Which of 11 crystals of space group Pmm2 that contain tin has a shear modulus of 41.0 GPa, within 3.0 GPa? I calculated the shear modulus with MACE-MPA-0 in MACE, one candidate at a time. For each candidate, the formation energy is known from earlier calculations. Here are the values.

| candidate | formation energy (eV/atom) |
|---|---|
| KLaSn2O6 | -2.27 |
| Ni12Sn3Sb | -0.17 |
| Cu2AgSn | 0.06 |
| ZrHfSiSnO8 | -2.86 |
| SiGeSn2 | 0.12 |
| SrHf2SnO6 | -3.09 |
| Ni6Sn2BiSb | -0.10 |
| HfSi2Ge2Sn3O16 | -2.19 |
| Ge4SnPb3 | 0.20 |
| Ni3Pd3Sn2 | -0.28 |
| NiCu5Sn2 | -0.03 |

Earlier results for crystals of space group Pmm2 that contain tin show that those with a higher formation energy mostly have a lower shear modulus, and I used this to guide my choice.

I started with Ni12Sn3Sb, which gives 54.0 GPa.

That is too high, so next comes a crystal with a higher formation energy: Ge4SnPb3, with 0.20 eV/atom. It gives 12.7 GPa.

Drawing a straight line through the last two results, I expect the target near a formation energy of -0.05 eV/atom. The closest candidate left is NiCu5Sn2, at -0.03 eV/atom, which gives 39.5 GPa.

So this is the crystal the search was meant to find.